Among 10 crystals of the CdI2 type, the one sought has a volume per atom of 14.73 Å³, allowing 0.70 Å³. Its volume per atom is obtained candidate by candidate with PBE in VASP 6.6.1.

The table lists the candidates with their known mean atomic masses.

```
candidate,mean atomic mass (u)
SmO2,60.79
AsTe2,110.04
Be2H,6.34
Pr2B,97.54
Y2F,65.60
Na2N,20.00
Li2Ru,38.32
Ca2Se,53.04
Sn2Te,121.67
CuI2,105.78
```

Within crystals of the CdI2 type, earlier results link a higher mean atomic mass to a larger volume per atom in most cases, which guides the choice of candidates.

1. Y2F comes first. Its volume per atom is 22.33 Å³.
2. With the result too high, Li2Ru is chosen for its lower mean atomic mass of 38.32 u. It returns 14.47 Å³.

With this result, the crystal sought has been found, and the search stops after two runs.